Task: which of 11 crystals that contain iron has a formation energy of 0.453 eV/atom, within 0.100 eV/atom? We calculate the formation energy with r2SCAN in VASP, one candidate at a time. Here is the mean nearest-neighbour distance for each candidate, taken from earlier calculations.

| candidate | structure | mean nearest-neighbour distance (Å) |
|---|---|---|
| V4Fe4Bi3Sb | P-43m | 2.52 |
| Fe2SnPb3 | Fmm2 | 2.87 |
| Al3Fe4 | I4/mmm | 2.50 |
| Fe3CoNi4B4 | Amm2 | 2.10 |
| TaAlFe2 | Heusler | 2.54 |
| Sc2FeRuO6 | R3 | 2.01 |
| FeTe2 | Pnnm | 2.55 |
| LaFeBi2O6 | R3 | 2.14 |
| MnFe3 | C2/m | 2.42 |
| Fe3Pb | P4mm | 2.68 |
| BiFeO3 | cubic perovskite | 2.10 |

We use a trend from earlier results. In crystals that contain iron, a larger mean nearest-neighbour distance usually comes with a higher formation energy. Candidate 1 is V4Fe4Bi3Sb. We get a formation energy of 0.222 eV/atom. This falls short. We try FeTe2, with a larger mean nearest-neighbour distance of 2.55 Å. It gives -0.083 eV/atom. Against the rule of thumb, FeTe2 moves us away from the target. The mean nearest-neighbour distance is clearly not all that counts. The search continues. Since the value fell short of the target, Fe3Pb was chosen for its larger mean nearest-neighbour distance of 2.68 Å. Its result was 0.462 eV/atom. So this crystal is the one we wanted. We stop.